# Finding the share of P replaced by Sb that gives GaInP2 (R3m) a chosen shear modulus

What share of P replaced by Sb brings the shear modulus of GaInP2 (R3m) to 15 GPa? We accept anything within 1 GPa and find it with SevenNet-l3i5 calculations in SevenNet. Keep in mind that runs are possible only at 0, 50, 75 and 100 %, and at no other setting.

Starting at 75 %, we get 18 GPa. That is too high, and from one run we can't tell which way to go. So we try 50 % as well, which gives 25 GPa. That step went the wrong way, so we go to the other side, to 100 %. It gives 15 GPa. That is within the tolerance, and the search stops after three runs.